# Finding the pressure that gives TiSi2GeO8 (P-1) a chosen band gap

We vary the pressure for TiSi2GeO8 (P-1). The goal is a band gap of 1.75 eV, within 0.01 eV. The calculations use PBEsol in CP2K. Only a fixed set of settings is available. These are 0, 4, 8, 12 and 16 GPa.

At 0 GPa, the first run gives 1.64 eV. The first run was made at an extreme setting. Its result was too low. That leaves only the settings on one side. The next choice is 8 GPa, which gives 1.67 eV. The last change helped, but not enough. We go on to 12 GPa, which gives 1.69 eV. The direction was right, but the step was too small. The next run is at 16 GPa. The result is 1.75 eV. The value lies within the tolerance. We stop after four runs.